The goal is a defect formation energy of 2.10 eV, to within 0.07 eV, among 12 point defects in crystals that contain selenium. Candidates are calculated one after another with PBE in GPAW 26.7.0.

Earlier calculations give the following maximum shifts of a host atom for the candidates.

| candidate | crystal structure | defect | max. shift of a host atom (Å) |
|---|---|---|---|
| GaCuSeS | I2_12_12_1 | S vacancy, cell of 31 atoms | 0.708 |
| Sb4Te5Se | – | Te vacancy (site 2 of 3), sheet, cell of 19 atoms | 0.225 |
| Ga2Se3 | Cc | H interstitial, cell of 31 atoms | 0.191 |
| PtTeSe | – | Se-on-Pt antisite (site 3 of 3), sheet, cell of 36 atoms | 0.243 |
| TlBiSe2 | R-3m | Bi interstitial, cell of 29 atoms | 1.506 |
| Ga2SeS | – | S-on-Se antisite, sheet, cell of 32 atoms | 0.040 |
| BiSbTe2Se | – | Te vacancy (next to 3 Sb), sheet, cell of 34 atoms | 0.133 |
| Zn2TeSe | P3m1 | Te interstitial, cell of 37 atoms | 1.241 |
| Mn6TeSe5 | R32 | Se vacancy (site 2 of 2), cell of 23 atoms | 0.235 |
| LiGaSe2 | R3m | Se vacancy (next to 3 Ga and 1 Li), cell of 27 atoms | 2.242 |
| Al2SeS | Pmn2_1 | Al vacancy (next to 1 Al and 3 S), cell of 31 atoms | 0.782 |
| GaSe | – | Ga-on-Se antisite, sheet, cell of 36 atoms | 0.191 |

Among point defects in crystals that contain selenium, a larger maximum shift of a host atom has mostly gone with a higher defect formation energy in earlier results, and the search uses this. Starting with the S-on-Se antisite in Ga2SeS, the defect formation energy comes out at -0.13 eV. The result is below the target. We move to a larger maximum shift of a host atom and take the Bi interstitial in TlBiSe2 (1.506 Å), which gives 2.10 eV. This crystal is the one sought, and the search ends here.